Among 12 crystals of four elements, we look for one with an effective electron mass of 0.652 mₑ, to within 0.040 mₑ. Each candidate is calculated in turn with r2SCAN, using the unnamed plane-wave code. The geometry of each crystal comes from an earlier relaxation with PBE. For each candidate the minimum direct gap is known from earlier calculations, and the values are as follows.

```
candidate           minimum direct gap (eV)
ZrHfGe2O8 (C222)                       3.36
Cd3Hg2SeS4 (R3m)                       0.38
ZnCdGe2O4 (Cm)                         1.66
Zr2HfGeS8 (Pmm2)                       0.42
BaCdSeO (Pm)                           0.73
LuYAl2O6 (P4/mmm)                      4.15
Zn2Ga2CdO6 (R3m)                       0.75
La2ScAlO6 (P4/mmm)                     3.42
SrCaHf2O6 (Pmm2)                       4.63
Y2TaAsO8 (Cm)                          3.71
BaSrHf2O6 (Pmm2)                       4.28
SrY4PbO8 (Amm2)                        3.65
```

In earlier results for crystals of four elements, the minimum direct gap and the effective electron mass mostly rise together: a larger minimum direct gap tends to come with a larger effective electron mass. This informs which candidate we take. For Zn2Ga2CdO6, the first candidate, the effective electron mass is 0.192 mₑ. That is too low, so we turn to a crystal with a larger minimum direct gap: ZrHfGe2O8, whose minimum direct gap is 3.36 eV. It gives 0.551 mₑ. From a linear estimate based on the last two results, the target lies at a minimum direct gap of about 4.09 eV. The nearest remaining candidate, LuYAl2O6 with 4.15 eV, gives 0.478 mₑ. Contrary to the rule of thumb, LuYAl2O6 took us further from the target. The minimum direct gap alone does not decide the outcome, and we carry on. We are below the target, so we move to a larger minimum direct gap and take SrCaHf2O6 (4.63 eV). The result is 0.659 mₑ. This is the crystal we were looking for, and the search ends here.